The task: find the biaxial strain in the (001) plane that gives Na4Br3Cl (Pm-3m) a volume per atom of 25.36 Å³, within 0.06 Å³. We use PBEsol in VASP. The available runs use -1, 0, +1 and +2 %, and nothing lies in between.

The first run, at +2 %, gives 25.75 Å³. So far the value is too high. We know that stretching a crystal usually gives it more volume. This points to +1 % as the next setting, and it yields 25.34 Å³. This meets the target of 25.36 Å³ within the tolerance, after two runs in total.